Screening crystals of space group P-4m2 for a target longitudinal speed of sound

In this example we search 11 crystals of space group P-4m2 for one with a longitudinal speed of sound of 5.2 km/s, within 0.1 km/s. Each candidate's longitudinal speed of sound is calculated in turn with PBE in the unnamed code.

Earlier calculations provide the following values of the mean nearest-neighbour distance for the candidates.

| candidate | mean nearest-neighbour distance (Å) |
|---|---|
| MgMnSe2 | 2.54 |
| MgMnS2 | 2.41 |
| GaInSb2 | 2.75 |
| CdHgTeS | 2.68 |
| GaAlSb2 | 2.69 |
| GaAlP2 | 2.38 |
| Li2MnCoP2 | 2.35 |
| MgZnO2 | 1.99 |
| GaAlN2 | 1.92 |
| GaAlAs2 | 2.48 |
| Ge3Pb | 2.60 |

A helpful pattern from earlier results on crystals of space group P-4m2 is that a larger mean nearest-neighbour distance usually comes with a lower longitudinal speed of sound. We follow it when choosing. We start with GaAlSb2, whose longitudinal speed of sound comes out as 4.3 km/s. That is too low, so we pick a crystal with a smaller mean nearest-neighbour distance: MgMnSe2, whose mean nearest-neighbour distance is 2.54 Å. It gives 4.2 km/s. With MgMnSe2, we have moved away from the target despite the rule of thumb. The mean nearest-neighbour distance alone does not decide the result, and we carry on searching. We are below the target, so we go to GaAlP2, whose mean nearest-neighbour distance is smaller at 2.38 Å. This gives 6.8 km/s. The last two results define a straight line that reaches the target at a mean nearest-neighbour distance of about 2.48 Å. GaAlAs2, with 2.48 Å, is the closest of the remaining crystals, and it gives 5.2 km/s. That falls within the tolerance, so the search among the crystals is complete.